The question addressed here is at which pressure the mean nearest-neighbour distance of MgSiO3 (R-3) reaches 1.823 Å, within 0.002 Å, and calculations with Quantum ESPRESSO at the PBE level are used to answer it. Only the settings 0, 3, 6, 9 and 12 GPa are accessible to the calculations, which restricts the comparison to these points.

A calculation at 6 GPa provides the starting value of 1.814 Å. The result so far was too low, and since pressure usually brings the atoms closer together, the next run used 0 GPa, which gave 1.830 Å. A straight line through the last two runs reaches the target at about 2.6 GPa, and the nearest available setting, 3 GPa, gives 1.822 Å. As this result falls within the tolerance around the target of 1.823 Å, the search stopped at this point.